## How to find the strain along [110] under uniaxial stress that gives CaC2 (I4/mmm) a wanted volume per atom

We want to find the strain along [110] under uniaxial stress at which CaC2 (I4/mmm) has a volume per atom of 15.632 Å³, allowing 0.040 Å³ either way. Each run is a calculation with PBEsol in Quantum ESPRESSO. Runs are available at -3, -1.5, 0, +1.5 and +3 % and at no other settings.

Starting at -1.5 %, the calculation returns 15.216 Å³. The result is too low, and stretching a crystal usually gives it more volume. Following that, we choose +1.5 % for the next run and obtain 15.566 Å³.

Since the last step helped but fell short, the next run is at +3 %, further along. It gives 15.743 Å³. None of the available settings gives a result within the tolerance. The target of 15.632 Å³ falls between the results for +1.5 % and +3 %, which are neighbours. The closest is +1.5 %, with 15.566 Å³. Linear interpolation between the two results suggests the target would be met at about +2.1 %.

To close this part, the following table gathers all the runs in the order they were carried out.

| strain (%) | volume per atom (Å³) |
|---|---|
| -1.5 | 15.216 |
| 1.5 | 15.566 |
| 3 | 15.743 |